Finding the strain along [0001] under uniaxial stress at which LaLuO3 (P3m1) reaches a target density

Calculations with PBE in Quantum ESPRESSO 7.5 are used to determine the strain along [0001] under uniaxial stress at which the density of LaLuO3 (P3m1) equals 8.283 g/cm³, within a tolerance of 0.007 g/cm³. Each run must use one of the following settings: -1.6, -0.8, 0, +0.8 and +1.6 %.

We begin at +1.6 % and obtain 8.134 g/cm³. It is known that stretching a crystal usually lowers its density. With the present value too low, the search therefore continues with 0 %, and the result is 8.209 g/cm³. A linear estimate from the last two runs places the target near -1.58 %. We therefore run at -1.6 %, the closest setting available, and obtain 8.282 g/cm³. The result falls within the tolerance, and the search stops after three runs.